Exercise: the mean nearest-neighbour distance of NbN (NiAs type) as a function of the biaxial strain in the (0001) plane

Using CP2K and PBEsol, we search for the biaxial strain in the (0001) plane at which NbN (NiAs type) reaches a mean nearest-neighbour distance of 2.1968 Å within 0.0010 Å. Calculations are available only at the following settings: 0, +1, +2 and +3 %.

To start, we try +3 %, which gives 2.2237 Å. So far the result is too high. We know that stretching a crystal usually moves its atoms apart. Following that, the next run uses +2 % and yields 2.2148 Å. The linear estimate from the last two runs is about 0.0 %. Taking the nearest setting, 0 %, we find 2.1974 Å. With this result inside the tolerance, the search ends after three runs.